Selecting one of the crystals of space group R-3m by its mean nearest-neighbour distance

Which of 13 crystals of space group R-3m reaches a mean nearest-neighbour distance of 2.26 Å, within 0.05 Å? To answer this, I computed the mean nearest-neighbour distance of one candidate at a time with PET-OMat-S in UPET. For all candidates the mean atomic mass is available beforehand. I list it in the following table.

```
candidate,mean atomic mass (u)
Sc4Te3,80.37
VWN2,65.70
CrPd3,92.81
Na4PdPt,65.58
Sc3In2N5,43.45
Ti3WC4,46.94
EuPbTe2,153.59
Li4InAgPb2,83.11
ZrWC2,74.77
GaPb6Bi,190.24
Ni3Cu3Sn2,75.52
KBiO2,70.02
CaPd4O8,45.67
```

Earlier results for crystals of space group R-3m show that those with a higher mean atomic mass mostly have a larger mean nearest-neighbour distance. I used this trend to guide the choice of candidates.

I started the search with GaPb6Bi, whose mean nearest-neighbour distance came out as 3.38 Å. With the result too high, I selected Sc4Te3, which has a lower mean atomic mass of 80.37 u. It yielded 2.92 Å. Since the result is above the target, the next candidate was Sc3In2N5, with a lower mean atomic mass of 43.45 u. This gave 2.29 Å. With this result inside the tolerance, I identified this crystal as the one sought.